Progress report: share of Li replaced by Cs and the volume per atom of LiBr (rock salt)

I am looking for the share of Li replaced by Cs at which the volume per atom of LiBr (rock salt) comes to 31.04 Å³ (within 1.00 Å³), using PBEsol in VASP 6.6.1. My runs are restricted to 0, 25, 50, 75 and 100 %.

I started at 0 %, which gives 19.79 Å³. First run: extreme setting, value too low. Remaining settings lie on one side. Run at 50 % gives 37.75 Å³. Fitting a line to the last two runs puts the target at about 31 %, so I went to 25 % as the nearest setting. It gives 31.07 Å³. With that, the target of 31.04 Å³ is met within the tolerance, after three runs in total.

For reference, here are the runs from this report in the order in which I carried them out.

| share replaced (%) | volume per atom (Å³) |
|---|---|
| 0 | 19.79 |
| 50 | 37.75 |
| 25 | 31.07 |